It is to be determined at which share of Pb replaced by Sn the lattice parameter a of PbS (rock salt) reaches 6.048 Å, within 0.008 Å. This is answered by calculations with PBE in SIESTA 5.4.2. No setting other than 0, 25, 50, 75 and 100 % can be used in a run.

The first run is made at 75 % and gives 5.925 Å. As the value falls short of the target and the direction of change is not yet known, a further run at 100 % is carried out. It yields 5.881 Å. A linear estimate places the target at about 5 %. Since 0 % is the nearest setting available, the next run is made there, with a result of 6.045 Å. This is within the tolerance around the target of 6.048 Å, and the search is ended after three runs.